Tuning ScGa3In2N6 (Cm) to a chosen bulk modulus by varying the share of Ga replaced by Al

This search asks which share of Ga replaced by Al gives ScGa3In2N6 (Cm) a bulk modulus of 146.70 GPa, within 0.70 GPa. The calculations are done with PBE in the unnamed plane-wave code. Runs can be done at 0, 33.3, 66.7 and 100 %, but not at any setting in between or beyond.

The first run, at 33.3 %, gives 148.71 GPa. We are above the target, and with only one run we cannot say which way to go. Trying 66.7 % gives 152.06 GPa. A straight line through the last two runs reaches the target at about 13 %. The nearest available setting is 0 %, which gives 145.04 GPa. The search ends without a match. The neighbouring settings 0 % and 33.3 % give results on either side of 146.70 GPa, and neither falls within the tolerance. Closest is 0 %, at 145.04 GPa. Drawing a straight line between them puts the target at roughly 15 %.